## Screening crystals that contain selenium by band gap

The question here is which of 11 crystals that contain selenium has a band gap of 1.12 eV, within 0.10 eV. The band gap is calculated one candidate at a time with PBEsol in GPAW. Before these calculations, the crystal structures were relaxed with r2SCAN, which is another method.

Each candidate's mean atomic mass is known in advance and appears in the table below.

| candidate | mean atomic mass (u) |
|---|---|
| Sn6Te3SeS2 (Pmmm) | 103 |
| LiAlSe2 (I-42d) | 48 |
| ZnCuAgSnSe4 (I-4) | 84 |
| Na3TaSe3S (R3m) | 65 |
| Mg5Te3Se2 (C2/m) | 66 |
| LiInSe2 (I-42d) | 70 |
| GaCuSeS (P-4) | 61 |
| Hg7Te5SeS (Cm) | 154 |
| Cd4TeSe2S (Pmm2) | 96 |
| Ge6Te3Se2S (C2/m) | 84 |
| Hg4Te2SeS (P3m1) | 146 |

For crystals that contain selenium, previous calculations suggest that a higher mean atomic mass usually goes together with a smaller value of the band gap. The search made use of this trend.

Starting with Ge6Te3Se2S, the band gap comes out as 0.19 eV. This is too low, so the next candidate has a lower mean atomic mass: GaCuSeS, with 61 u. It gives 0.44 eV. Since the result is below the target, a crystal with a lower mean atomic mass is chosen next. This is LiAlSe2, whose mean atomic mass is 48 u, and it gives 2.99 eV. At this point the search has to end. The results so far, read together with the rule we followed, point to a mean atomic mass somewhere between 48 u and 61 u, but there is no candidate left to try in that interval. Of the three runs, the one for GaCuSeS came nearest, giving 0.44 eV.